At what biaxial strain in the (0001) plane does the volume per atom of Si (P6_3/mmc) reach 20.80 Å³, to within 0.05 Å³? We answer this with calculations using r2SCAN in VASP. In this exercise the calculations can be carried out only at the settings 0, +1, +2 and +3 %, so the answer must be chosen from among these values.

Our first run is made at 0 %, and it gives 20.12 Å³. So far the value is too low. Since stretching a crystal usually gives it more volume, the next setting should lie on the side that corrects this, and we therefore try +2 %, which gives 20.81 Å³. That is close enough to 20.80 Å³ to meet the tolerance, and the search is therefore finished. By interpolation between the runs, the exact target of 20.80 Å³ corresponds to about +1.97 %.